# Picking out one of the crystals of space group R3m that contain phosphorus by its band gap

We search 10 crystals of space group R3m that contain phosphorus for a band gap of 1.139 eV, within 0.050 eV, calculating one candidate at a time with PBEsol in VASP 6.6.1. The table lists the formation energy of every candidate, taken from earlier calculations.

| candidate | formation energy (eV/atom) |
|---|---|
| In5SbP2N2 | 0.114 |
| Al4GaSb2P3 | -0.281 |
| Ga4As3P | -0.329 |
| In4As3P | -0.189 |
| NiPO3 | -1.070 |
| Zn2PI | -0.330 |
| Al5AsP4 | -0.541 |
| AgPO3 | -1.234 |
| Al2Ga3Sb2P3 | -0.240 |
| Al4As3P | -0.463 |

Earlier results on crystals of space group R3m that contain phosphorus point to a trend: where the formation energy is higher, the band gap is mostly smaller. This trend guides the choice.

Our first choice, In5SbP2N2, yields 0.000 eV. Too low. A lower formation energy should help, so we try Al5AsP4 (-0.541 eV/atom) and get 1.167 eV. That value matches the target, 1.139 eV, and the search ends after two runs.